Worked example: the pressure at which Ti6AlSiC4 (P-6m2) reaches a given lattice parameter a

We wish to know the pressure at which the lattice parameter a of Ti6AlSiC4 (P-6m2) comes to 3.0554 Å, give or take 0.0020 Å. Calculations with PBE, carried out in VASP 6.6.1, will settle the question. It should be borne in mind that the computations are limited to 0, 2, 4 and 8 GPa.

At 0 GPa the calculation gives 3.0775 Å.
As the current value is too high and pressure usually shortens the lattice parameters, the search moves to 2 GPa. This gives 3.0662 Å.
Drawing a straight line through the two most recent results, we expect the target near 3.9 GPa. We therefore run at 4 GPa, the closest setting to hand, and obtain 3.0555 Å.
That result is close enough to the target of 3.0554 Å, and the search ends after three runs.

For reference, the following table gathers every run made in this exercise, in the order performed.

```
pressure (GPa),a (Å)
0,3.0775
2,3.0662
4,3.0555
```